We wanted to find the biaxial strain in the (001) plane at which Ba2MnCdO4 (P4/mmm) had a density of 6.33 g/cm³, give or take 0.02 g/cm³. For that we ran PBEsol in Quantum ESPRESSO. Only the settings -2.4, -1.2, 0, +1.2 and +2.4 % are admissible for the calculations.

Our first try was at 0 %, which came out at 6.18 g/cm³. At this point the value was too low. We knew that stretching a crystal usually lowers its density, so we moved to -1.2 %, which gave 6.25 g/cm³.

We drew a straight line through the last two points, which hit the target near -2.6 %. We ran at -2.4 %, the closest setting we had, and got 6.34 g/cm³. That was within the tolerance, so we stopped there.